Dependence of the volume per atom of MgZnSe2 (R-3m) on the pressure and choice of a working point

Target: a volume per atom of 19.85 Å³ for MgZnSe2 (R-3m), within 0.02 Å³, reached by adjusting the pressure. Method: PBE, in VASP 6.6.1. Within this protocol, a run can be made at each of 0, 0.5, 1 and 1.5 GPa, and at no setting outside this list.

Starting at 0 GPa, the result is 20.16 Å³. The present result is too high, and pressure lowers the volume per atom. This points to 0.5 GPa as the next setting. There the value comes out at 20.00 Å³. From the last two results a linear estimate of 0.97 GPa follows. The nearest available setting to this is 1 GPa, which gives 19.86 Å³. With this the target of 19.85 Å³ is met within the tolerance, and the search is complete.